The target is a band gap of 2.794 eV for Na2S (antifluorite), with a tolerance of 0.030 eV. The setting to be varied is the pressure. All runs use LDA in Elk. Before these calculations, all structures were relaxed with PBEsol. Only the settings 0, 1.5, 3 and 6 GPa can be computed. Values between them are not available.

The search starts at 0 GPa, which gives 2.291 eV. The value from the first run is too low. That run used the outermost setting, so nothing lies further in that direction. We therefore turn to 1.5 GPa, and obtain 2.442 eV. A straight line through the last two runs reaches the target at about 5.0 GPa. The nearest available setting is 6 GPa. It gives 2.807 eV. This lies within the tolerance of the target, so the search ends.